Calculations with SevenNet-l3i5 in SevenNet, performed for one candidate at a time, were used to find which of 10 crystals that contain hafnium has a formation energy of -3.098 eV/atom, within 0.100 eV/atom.

Each candidate's mean atomic mass, known in advance, appears in the table below.

```
candidate   structure  mean atomic mass (u)
ZrHfC2         P4/nmm                  73.4
Zr2HfO6         P-3m1                  50.8
SrCaHf2O6      P4/mmm                  58.1
HfNbP            Pnma                 100.8
Hf3SnO8         I-42m                  65.2
Sr2ZrHfO6        P4mm                  54.1
Sr4ZrHfO8        P2/m                  53.4
Sr2HfPbO6        I4/m                  65.7
BaMgHfTiO6       Pmmm                  48.4
ZrHfAlN3         P3m1                  56.5
```

Among crystals that contain hafnium, a higher mean atomic mass has mostly gone with a higher formation energy in earlier results. The search was guided by this relation.

For Sr2HfPbO6, the first candidate, the calculated formation energy is -2.545 eV/atom.

Being too high, the value calls for a lower mean atomic mass. For SrCaHf2O6, with 58.1 u, the result is -3.309 eV/atom.

With the value below the target, we turned to Hf3SnO8, whose mean atomic mass is higher at 65.2 u, giving -3.004 eV/atom.

The search among crystals stopped here, with the sought crystal identified after three runs.